### Target lattice parameter a for Hg2TeSe (P3m1): search over share of Se replaced by S

This search targets a lattice parameter a of 4.3257 Å, within 0.0050 Å, for Hg2TeSe (P3m1), varying the share of Se replaced by S. All runs use Stillinger-Weber in LAMMPS. Calculations are available only at the following settings: 0, 25, 50, 75 and 100 %.

Starting at 0 %, the calculation returns 4.4320 Å. The first run used the extreme setting at one end of the available range, and its value was already too high. Only settings on one side of it could therefore bring the value down, and the next run used 25 %, which gave 4.4075 Å. The last change moved toward the target but fell short, so the next run is at 50 %, further in the same direction. It gives 4.3814 Å. Moving further in the same direction, the next run at 100 % gives 4.3273 Å, since the last step was not sufficient. This meets the target within the tolerance. In total, four runs were needed.

The table below lists all runs described above, in the order in which they were made.

| share replaced (%) | a (Å) |
|---|---|
| 0 | 4.4320 |
| 25 | 4.4075 |
| 50 | 4.3814 |
| 100 | 4.3273 |